Finding the biaxial strain in the (001) plane that gives ZrHf3TiN5 (Imm2) a target strain normal to the plane

We ask at which biaxial strain in the (001) plane the strain normal to the plane of ZrHf3TiN5 (Imm2) reaches 1.05 %, within 0.10 %, and answer with r2SCAN calculations in VASP 6.6.1. Runs are available at -1.5, -0.75, +0.75 and +1.5 % and at no other setting.

The search begins at -0.75 %, which gives 0.52 %.

The value so far is too low. Since a crystal that is stretched in a plane usually gets thinner across it, the search moves to -1.5 %, which gives 1.05 %.

With this the search reaches 1.05 % within the tolerance and stops.